### Effect of biaxial strain in the (001) plane on the mean nearest-neighbour distance of GaAlN2 (Pmn2_1)

Calculations with PBE in VASP were run to find the biaxial strain in the (001) plane that brings the mean nearest-neighbour distance of GaAlN2 (Pmn2_1) to 1.9060 Å, within 0.0010 Å. Only the following settings are available for the runs: -0.8, 0, +0.8 and +1.6 %.

With the first setting, 0 %, the value is 1.9150 Å. It is known that stretching a crystal usually moves its atoms apart. As the current value is too high, the next setting is -0.8 %, and it gives 1.9054 Å. With this, the search is complete after two runs. An interpolation between the runs places exactly 1.9060 Å at about -0.750 %.